### A crystal with the chosen band gap among crystals of space group P-42m that contain nitrogen

The question is which of 10 crystals of space group P-42m that contain nitrogen has a band gap of 3.2 eV, within 0.1 eV. The band gap is calculated for one candidate at a time with HSE06 in VASP. Structural relaxation was done beforehand with PBEsol.

The candidates and their known mean atomic masses are:

| candidate | mean atomic mass (u) |
|---|---|
| Sc6AlInN8 | 32.7 |
| Y2ScAlN4 | 38.2 |
| ScAl2GaN4 | 28.1 |
| Y6AlInN8 | 49.2 |
| YAl2GaN4 | 33.6 |
| YGa2InN4 | 49.9 |
| ScAlGa2N4 | 33.4 |
| ScAl2BN4 | 20.7 |
| Al2GaInN4 | 36.8 |
| ScGa2InN4 | 44.4 |

For crystals of space group P-42m that contain nitrogen, those whose mean atomic mass is higher have mostly had a band gap that is smaller, according to earlier results. That guides which candidate comes next. The calculation for Sc6AlInN8, the first candidate, gives 3.5 eV. Too high, so I pick Al2GaInN4, whose mean atomic mass is higher at 36.8 u. Its result is 3.2 eV. So this is the crystal that fits the target of 3.2 eV. The search ends after two runs.